Question: which of 9 crystals of space group R3m that contain nitrogen has a Fermi velocity of 4.815 ×10⁵ m/s, within 0.100 ×10⁵ m/s? Method: PBE in CP2K 2026.2, one candidate per run. The crystal structures had been relaxed with PBEsol before these calculations. Known values of mean atomic mass for the candidates:

| candidate | mean atomic mass (u) |
|---|---|
| ZrHfCN | 73.9 |
| NbSiCN | 36.8 |
| HfTiN2 | 63.6 |
| VWCN | 65.2 |
| ZrNbCN | 52.5 |
| NaTiBrN | 41.2 |
| HfNbCN | 74.4 |
| TiNbCN | 41.7 |
| TiNbN2 | 42.2 |

Earlier results for crystals of space group R3m that contain nitrogen show that a higher mean atomic mass mostly goes with a higher Fermi velocity. This guides the choice of candidates.

The first candidate is TiNbN2. Its Fermi velocity comes out at 4.093 ×10⁵ m/s. The value falls short. Moving to a higher mean atomic mass, the next candidate is HfTiN2 (63.6 u). It gives 4.803 ×10⁵ m/s. This crystal is the one sought. The search ends.